**Screening crystals that contain zirconium for a target mean nearest-neighbour distance**

This page tracks a search through 12 crystals that contain zirconium for a mean nearest-neighbour distance of 2.09 Å within 0.02 Å, with each candidate calculated separately in SIESTA 5.4.2 at the optB88-vdW level. The following table lists the mean atomic mass of all candidates, which is already available.

```
candidate                  mean atomic mass (u)
ZrO2 (I4_1/amd)                              41
Zr2HfMoC2N2 (Cm)                             64
ZrO2 (P4_2/nmc)                              41
ZrMoSi4 (Cmme)                               50
ZrTa2C3 (I4/mmm)                             82
SrZrO3 (cubic perovskite)                    45
ZrHf2C3 (I4/mmm)                             81
ZrSnS4 (P2/m)                                56
ZrSe2 (fluorite)                             83
ZrTiCl6 (P-31m)                              44
ZrTiCN (P4/mmm)                              41
ZrPbCl6 (Pmma)                               64
```

For crystals that contain zirconium, earlier results suggest that the mean atomic mass and the mean nearest-neighbour distance mostly rise together, so those with a higher mean atomic mass tend to have a larger mean nearest-neighbour distance. This guides the choice.

Starting with ZrSe2, the mean nearest-neighbour distance is 2.86 Å.

The target lies below this value. The next crystal should have a lower mean atomic mass, and ZrO2 (I4_1/amd), at 41 u, is chosen. Its result is 2.09 Å.

This is the crystal we were looking for, so the search ends here, after two runs.